**Searching crystals of three elements for a wanted electronic permittivity**

Take 14 crystals of three elements. We look for an electronic permittivity of 8.48, with a tolerance of 0.20. We calculate one crystal after another with PBEsol in VASP. Earlier calculations already give the band gap for each candidate. The table shows them.

```
candidate  structure  band gap (eV)
Mg3HgF8         Pmmm           2.69
BPSe4            I-4           0.91
Lu2Ti2O7       Fd-3m           2.52
NaBiF6         Fm-3m           2.90
YAl3N4            Cm           2.41
K4I3Cl         Pm-3m           4.04
CsAu2Br3        Cmcm           1.28
YGa2N3          P3m1           1.31
NbAlO4         I-4m2           1.75
TiSn2O6           C2           2.71
Y2Ti2O7        Fd-3m           2.83
Zr2HfO6           C2           4.65
KLiTe       P6_3/mmc           2.37
LiInO2      P4_12_12           1.72
```

Earlier results give us a hint for crystals of three elements. Those with a larger band gap mostly have a lower electronic permittivity. We let this guide the choice.

We start with NbAlO4. The result is 4.99. We fell short. So we pick BPSe4, which has a smaller band gap of 0.91 eV. The result is 8.50. This is close enough to 8.48. So this crystal is the one we wanted.